The task is to find a crystal with a formation energy of -0.474 eV/atom among 13 crystals of four elements. A result within 0.100 eV/atom counts. We run r2SCAN in VASP, one candidate at a time.

Before we start, here is the mean nearest-neighbour distance of each candidate, taken from earlier calculations.

| candidate | mean nearest-neighbour distance (Å) |
|---|---|
| Zr2NbVO8 (I-4) | 1.957 |
| HgPb2Te2S (P3m1) | 2.858 |
| Al4Cd2S7O (R3m) | 2.295 |
| BeSnTeC (I2_12_12_1) | 2.160 |
| HfTi2Pb3O9 (Pm) | 2.028 |
| YAlIn2N4 (Ama2) | 2.011 |
| In6Bi2Sb3P (Cm) | 2.760 |
| Cd4Ge3SnAs8 (C2) | 2.506 |
| NiPt2IrSi4 (Pm) | 2.368 |
| MgZn2TeSe2 (P3m1) | 2.522 |
| SiGeSn2Te8 (Pmmm) | 2.813 |
| ZrHfNbN3 (I4mm) | 2.204 |
| MgSiAs2O8 (Amm2) | 1.715 |

In earlier results for crystals of four elements, mean nearest-neighbour distance and formation energy mostly rise together. So we pick candidates by their mean nearest-neighbour distance. We start with SiGeSn2Te8. The result is 0.188 eV/atom. Above the target, so the next candidate should have a smaller mean nearest-neighbour distance. MgZn2TeSe2, at 2.522 Å, gives -0.858 eV/atom. With the result below the target, the search moved to In6Bi2Sb3P, whose mean nearest-neighbour distance is larger at 2.760 Å, and obtained -0.173 eV/atom. So far, nothing fits. Our rule, applied to the results, narrows the mean nearest-neighbour distance to the range from 2.522 Å to 2.760 Å. We have no untried crystal in that range. The best we found was In6Bi2Sb3P, at -0.173 eV/atom.